Among 12 crystals of space group R3m that contain arsenic, a crystal with a mean nearest-neighbour distance within 0.010 Å of 2.302 Å is sought. Each candidate is calculated in turn with LDA, using VASP 6.6.1. The following table lists the mean atomic mass of each candidate, which is already available.

| candidate | mean atomic mass (u) |
|---|---|
| ScCuAsCl | 54.72 |
| Ga4AsP3 | 55.84 |
| AlBSbAs | 58.62 |
| Al3BAs4 | 48.93 |
| Al2In3AsP4 | 59.72 |
| Ga5Sb2As2P | 77.30 |
| Ga4Sb2AsN | 76.42 |
| AgBiAsCl | 106.81 |
| Al5AsP4 | 33.37 |
| Al2Ga3Sb3As2 | 77.83 |
| GaIn3As4 | 89.23 |
| YAlAsP | 55.45 |

For crystals of space group R3m that contain arsenic, earlier results indicate that the mean nearest-neighbour distance is mostly larger where the mean atomic mass is higher. The choice of candidates follows this. A first calculation for Al2Ga3Sb3As2 gives 2.525 Å. Above the target, the search moves to a lower mean atomic mass and takes Al3BAs4 (48.93 u). This gives 2.298 Å. The crystal matches the target value 2.302 Å within the tolerance, which ends the search.